The in-plane stress of ZrNbN2 (P-6m2) was to be brought to -2.70 GPa, within 0.60 GPa, by choice of the biaxial strain in the (0001) plane. The runs used MACE-MPA-0 in MACE. Runs were possible only at the following settings: -1, -0.5, +0.5 and +1 %.

The run at -1 % came first and gave -5.64 GPa. The result up to this point was too low, and more stretching needs more tensile stress. The search therefore went on with +0.5 %, which gave 2.77 GPa. A straight line through the last two runs reached the target at about -0.48 %. The nearest setting available, -0.5 %, gave -2.80 GPa. The value lay within the tolerance, which ended the search.